Target: a density of 4.517 g/cm³ for YSc4AlN6 (P4mm), within 0.008 g/cm³. Variable: biaxial strain in the (001) plane. Method: MACE-MPA-0 in MACE. The settings at which a run can be performed are -2, -1, 0, +1 and +2 %, and no intermediate values are available.

The search starts at +1 %, which gives 4.405 g/cm³. So far the result is too low. It is known that stretching a crystal usually lowers its density. The next setting is therefore −1 %, and it yields 4.471 g/cm³. A straight line through the two latest results gives about −2.4 %. The nearest setting that can be used is −2 %. It gives 4.514 g/cm³. That lies within the tolerance, so no further run is needed. Total: three runs.